The question for GaAlSb2 (Pmc2_1) is which shear strain between [100] and [010] puts its band gap at 0.25 eV, allowing 0.01 eV either way. We find out with PBEsol calculations in GPAW. We took the crystal structures as relaxed beforehand with PBE. Only the settings 0, +1.8, +3.6 and +5.4 % were available for the calculations.

Our first run is at 0 %, and it comes out at 0.34 eV.

Because the starting setting was already at the edge of the range, a result that is too high leaves the search with only one direction to move in. Trying +1.8 % next gives 0.29 eV.

The straight line through the last two points meets the target at roughly +3.2 %. At +3.6 %, the closest available setting, the result is 0.23 eV.

Neither +1.8 % nor +3.6 % brings the result within the tolerance, although the target of 0.25 eV lies between the two, and no setting sits between them. The best we can do is +3.6 %, which gives 0.23 eV. Drawing a straight line between the two results, the target would be reached at about +3.0 %.